Volume per atom of Zr2Nb2N3 (I4/mmm) as a function of strain along [110] under uniaxial stress

At which strain along [110] under uniaxial stress does the volume per atom of Zr2Nb2N3 (I4/mmm) come to 12.682 Å³, within 0.010 Å³? Calculations with AM05 in SIESTA give the answer. Calculations are available only at the following settings: 0, +1.2, +2.4 and +3.6 %.

At 0 %, the first run gives 12.589 Å³. At this point the result is too low. It is known that stretching a crystal usually gives it more volume. The search therefore continues with +2.4 %, and the value becomes 12.720 Å³. From a linear estimate based on the last two runs, the target should lie at about +1.7 %. Running at +1.2 %, the closest available setting, gives 12.654 Å³. No setting reaches the target. The neighbouring settings +1.2 % and +2.4 % give results on either side of 12.682 Å³, but neither is within the tolerance. The closer one is +1.2 %, with 12.654 Å³. A straight line between the two results reaches 12.682 Å³ at about +1.7 %.

The table below lists every run described above, in the order in which it was made.

| strain (%) | volume per atom (Å³) |
|---|---|
| 0 | 12.589 |
| 2.4 | 12.720 |
| 1.2 | 12.654 |